The task for Mo (bcc) is to find the thickness of a film with (110) faces that brings its density of states near the Fermi level to 0.925 states/eV per atom, within 0.010 states/eV per atom, using r2SCAN calculations in VASP. Available settings for the runs: 6.6, 11.1, 15.5 and 19.9 Å, and no others.

First run at 19.9 Å: 0.654 states/eV per atom.
Undershoot on run one, taken at the limit of the settings. Moving inward to 11.1 Å, the value is 0.724 states/eV per atom.
Not far enough yet. Continuing to 6.6 Å yields 0.927 states/eV per atom.
Close enough to 0.925 states/eV per atom. Done after three runs.

Every run mentioned above appears in the table below, in run order.

\begin{tabular}{lr}
\hline
thickness (Å) & DOS within 0.2 eV of the Fermi level (states/eV per atom) \\
\hline
19.9 & 0.654 \\
11.1 & 0.724 \\
6.6 & 0.927 \\
\hline
\end{tabular}